## Crystals that contain rhodium: identification of a crystal with a specified formation energy

The search covers 11 crystals that contain rhodium, with the aim of finding a formation energy of -1.17 eV/atom (tolerance 0.04 eV/atom). Candidates were calculated one after another with LDA in SIESTA.

The candidates and their known values of mean atomic mass are given in the table below.

| candidate | mean atomic mass (u) |
|---|---|
| TaCoRhRu (Pmmm) | 110.97 |
| CoRhSb2O6 (P4mm) | 50.14 |
| Al3NiCuRh (Amm2) | 51.02 |
| NiRhAs2Se6 (C2) | 78.53 |
| Al2CoRh (Heusler) | 53.95 |
| RhRu (WC type) | 101.99 |
| NiRh2 (Immm) | 88.17 |
| Al3RhRu2 (Pmmm) | 64.33 |
| RhRu3 (Cu3Au type) | 101.53 |
| AlAgPtRh (Pmmm) | 108.21 |
| NbCo2Rh (P4/mmm) | 78.42 |

Within crystals that contain rhodium, earlier results link a higher mean atomic mass to a higher formation energy in most cases. The candidates were chosen on this basis.

For NiRh2, the first candidate, the calculated formation energy is 0.04 eV/atom. To lower the result, a candidate with a lower mean atomic mass was selected: CoRhSb2O6, with 50.14 u. It gives -1.17 eV/atom. This crystal meets the criterion, and the search stops here.